To identify which of 10 crystals of two elements had a transverse speed of sound of 8.53 km/s within 0.07 km/s, the candidates were calculated individually with r2SCAN in the unnamed plane-wave code.

For each candidate, the mean nearest-neighbour distance obtained in earlier calculations is listed in the table that follows.

```
candidate,structure,mean nearest-neighbour distance (Å)
SrSi2,CdI2 type,2.6736
YAl2,cubic Laves,2.9364
ReO3,ReO3 type,1.8733
GeC7,P-43m,1.6492
Al3Cu,P4/mmm,2.6405
NbC,NiAs type,2.2400
CuIr,P4/mmm,2.6386
MgCu2,P6/mmm,2.5346
YSb,rock salt,3.1037
MgS,wurtzite,2.4499
```

Among crystals of two elements, a larger mean nearest-neighbour distance had been found mostly to go with a lower transverse speed of sound in earlier results. The search made use of this trend. The first calculation, for Al3Cu, yielded 3.85 km/s. The value lay below the target, so the search moved to a smaller mean nearest-neighbour distance. For GeC7, with 1.6492 Å, the calculation gave 8.51 km/s. With this result the search was complete, as the crystal met the target.